Calculations with r2SCAN+SOC in the unnamed plane-wave code are made one candidate at a time to find which of 15 crystals that contain sulfur has a mean nearest-neighbour distance of 2.50 Å, within 0.02 Å. The table below gives the known mean atomic mass of each candidate.

```json
[
  {"candidate": "InBiS2", "structure": "P-6m2", "mean atomic mass (u)": 97},
  {"candidate": "AlGaW2S8", "structure": "Cm", "mean atomic mass (u)": 60},
  {"candidate": "Cu2HgGeS4", "structure": "I-42m", "mean atomic mass (u)": 66},
  {"candidate": "GaAgSnS4", "structure": "I-4", "mean atomic mass (u)": 61},
  {"candidate": "CdHgTeS", "structure": "P4/mmm", "mean atomic mass (u)": 118},
  {"candidate": "In2CuAgS4", "structure": "I-4", "mean atomic mass (u)": 66},
  {"candidate": "ZnCd2S3", "structure": "P3m1", "mean atomic mass (u)": 64},
  {"candidate": "Cd5HgS6", "structure": "P3m1", "mean atomic mass (u)": 80},
  {"candidate": "ZnAu2SiSe2S2", "structure": "C2", "mean atomic mass (u)": 89},
  {"candidate": "Sn2SeS3", "structure": "R-3m", "mean atomic mass (u)": 69},
  {"candidate": "BeCu2SiSeS3", "structure": "Cm", "mean atomic mass (u)": 42},
  {"candidate": "LiGaSnS4", "structure": "I-4", "mean atomic mass (u)": 46},
  {"candidate": "Lu3Sb2S", "structure": "P-3m1", "mean atomic mass (u)": 133},
  {"candidate": "In2TeS2", "structure": "Cc", "mean atomic mass (u)": 84},
  {"candidate": "ZnPbSeS", "structure": "R3m", "mean atomic mass (u)": 96}
]
```

In earlier results for crystals that contain sulfur, the mean nearest-neighbour distance is mostly larger when the mean atomic mass is higher. This relation is used to select the next candidate.

Candidate 1 is ZnAu2SiSe2S2, and the result is 2.29 Å. Since the value falls short of the target, a crystal with a higher mean atomic mass is chosen next. This is CdHgTeS, at 118 u, which gives 2.87 Å. Drawing a straight line through the two latest results gives a mean atomic mass of roughly 100 u. Among the candidates left, InBiS2 (97 u) is closest and gives 2.72 Å. This is above the target, so the next candidate has a lower mean atomic mass: ZnPbSeS, with a mean atomic mass of 96 u. It gives 2.52 Å. This matches the target within the tolerance, so this crystal is the one sought.